**Density of BaSr3Pb4 (Cm) as a function of biaxial strain in the (001) plane**

At which biaxial strain in the (001) plane does BaSr3Pb4 (Cm) reach a density of 6.775 g/cm³, within 0.010 g/cm³? This is determined by calculations with PET-MAD-S 1.6 in UPET. No runs are provided outside the set -1, -0.5, 0, +0.5 and +1 %.

Run 1: 0 %, result 6.680 g/cm³.

−1 % is chosen next. The value so far is too low, and stretching a crystal usually lowers its density. The run with −1 % gives 6.773 g/cm³. This is within the tolerance, and the search ends.